For MnCd2Rh (Heusler), find the pressure that gives a volume per atom of 16.59 Å³, to within 0.05 Å³. You compute each setting with SevenNet-0 in SevenNet. You can run the calculation only at 0, 1.5, 3, 4.5 and 6 GPa.

The first run, at 0 GPa, gives 17.34 Å³. So far the result is too high. We know that pressure lowers the volume per atom. This tells us which side to search, and the next run uses 1.5 GPa, which gives 17.07 Å³. Drawing a straight line through the last two results puts the target near 4.2 GPa. The run at 4.5 GPa, the nearest setting, gives 16.56 Å³. This lies within the tolerance, so the search stops.

All runs from the steps above appear in the next table, in the order in which they were made.

```
pressure (GPa)  volume per atom (Å³)
0                              17.34
1.5                            17.07
4.5                            16.56
```